For CdSe (zinc blende), we look for the biaxial strain in the (110) plane at which the minimum direct gap comes to 0.374 eV within 0.009 eV. All runs use AM05 and are done in VASP. Runs can be done at 0, +0.8, +1.6 and +2.4 %, but not at any setting in between or beyond.

A first calculation at 0 % yields 0.555 eV. The value from the first run, taken at one end of the settings, is too high. Settings on one side are all that is left to try. Next comes +0.8 %, giving 0.496 eV. A linear estimate from the last two runs points to about +2.45 %. We use +2.4 %, the nearest setting we can run, and obtain 0.370 eV. That is close enough to the target of 0.374 eV, so the search ends after three runs.

The table below lists every run described above, in the order in which they were made.

```
strain (%)  minimum direct gap (eV)
0                             0.555
0.8                           0.496
2.4                           0.370
```